Which of 11 crystals with the cubic perovskite structure that contain hydrogen has a bulk modulus of 44.9 GPa, within 2.0 GPa? The bulk modulus is calculated with PBEsol in VASP for one candidate at a time.

Earlier calculations give the volume per atom of each candidate, listed in the following table.

```
candidate  volume per atom (Å³)
CsMnH3                    13.90
SrCuH3                    10.19
KMgH3                     12.56
CaFeH3                     8.33
RbMnH3                    12.64
CaCuH3                     9.08
BaLiH3                    12.18
CsCaH3                    18.75
CaLiH3                     9.16
KCuH3                      9.87
NaMnH3                    10.08
```

For crystals with the cubic perovskite structure that contain hydrogen, earlier results indicate that the volume per atom and the bulk modulus mostly move in opposite directions: a larger volume per atom tends to accompany a smaller value of bulk modulus. The choice of candidates follows this.

The search starts with NaMnH3, whose bulk modulus comes out as 50.7 GPa. Because the result is too high, SrCuH3 is calculated next. Its volume per atom of 10.19 Å³ is larger, and it yields 75.7 GPa. Contrary to the rule of thumb, SrCuH3 lies further from the target than the previous candidate. Other factors besides the volume per atom evidently matter, and the search goes on. To bring the value down, the next candidate is CsMnH3, with a larger volume per atom of 13.90 Å³. Its result is 40.5 GPa. From a linear estimate, the target corresponds to a volume per atom of about 13.44 Å³. The search continues with RbMnH3, whose volume per atom of 12.64 Å³ is nearest, and obtains 44.9 GPa. This crystal matches the target 44.9 GPa, so the search stops here after four runs.